Searching crystals that contain magnesium for a target minimum direct gap

Target: a minimum direct gap of 2.070 eV ± 0.200 eV, sought among 13 crystals that contain magnesium. Each candidate is a separate LDA calculation in Elk. All structures were relaxed with r2SCAN in an earlier step, and were not relaxed again for these calculations.

The candidates and their previously known mean atomic mass are listed here.

<table>
<tr><th>candidate</th><th>mean atomic mass (u)</th></tr>
<tr><td>MgZrAlIr (F-43m)</td><td>83.68</td></tr>
<tr><td>Mg2InAgS4 (I-42m)</td><td>49.94</td></tr>
<tr><td>MgTe (zinc blende)</td><td>75.95</td></tr>
<tr><td>MgZn2Te3 (Imm2)</td><td>89.64</td></tr>
<tr><td>MgZrTlIr (F-43m)</td><td>128.03</td></tr>
<tr><td>KMg2InS4 (I-42m)</td><td>41.35</td></tr>
<tr><td>MgF2 (fluorite)</td><td>20.77</td></tr>
<tr><td>MgGeP2 (I-42d)</td><td>39.72</td></tr>
<tr><td>MgO (rock salt)</td><td>20.15</td></tr>
<tr><td>MgHgS2 (R3m)</td><td>72.25</td></tr>
<tr><td>MgSe (rock salt)</td><td>51.64</td></tr>
<tr><td>MgSe (zinc blende)</td><td>51.64</td></tr>
<tr><td>MgZrInIr (F-43m)</td><td>105.64</td></tr>
</table>

Earlier work on crystals that contain magnesium suggests that their mean atomic masses and minimum direct gaps mostly move in opposite directions, a higher mean atomic mass going with a smaller minimum direct gap. That guided the selection here.

A first calculation for MgZrAlIr returns 1.346 eV. To bring the value up, a candidate with a lower mean atomic mass is needed. MgHgS2, whose mean atomic mass is 72.25 u, gives 0.580 eV. MgHgS2 did not follow the expected tendency and moved away from the target, so mean atomic mass is only a partial guide. Further candidates follow. With the result too low, the next choice is KMg2InS4, which has a lower mean atomic mass (41.35 u). The calculation gives 2.129 eV. This crystal is therefore the one sought, and the search ends here.